Calculations with PBE+D3(BJ) in VASP are used to find at which pressure the electronic permittivity of WSe2 (P6_3/mmc) comes to 13.5, within 0.1. Runs could be performed at 0, 1.5, 3 and 6 GPa and at no other settings.

At 0 GPa, the first run yields 13.1. With the first run placed at the extreme end of the range and its result too low, the search could only move in one direction. 1.5 GPa was therefore tried next, giving 13.5. The result falls within the tolerance, which concluded the search.